We look for the biaxial strain in the (0001) plane at which TaB2 (P6/mmm) has a mean nearest-neighbour distance of 2.006 Å, within 0.001 Å. All runs use PBEsol in VASP. Runs are possible only at -0.75, 0, +0.75 and +1.5 %.

Run 1 at 0 % gives 1.997 Å. The value so far is too low. Since stretching a crystal usually moves its atoms apart, the next run used +1.5 %, which gave 2.016 Å. A straight line through the last two runs reaches the target at about +0.71 %. The nearest available setting, +0.75 %, gives 2.006 Å. The result meets the target of 2.006 Å within tolerance, and the search is complete.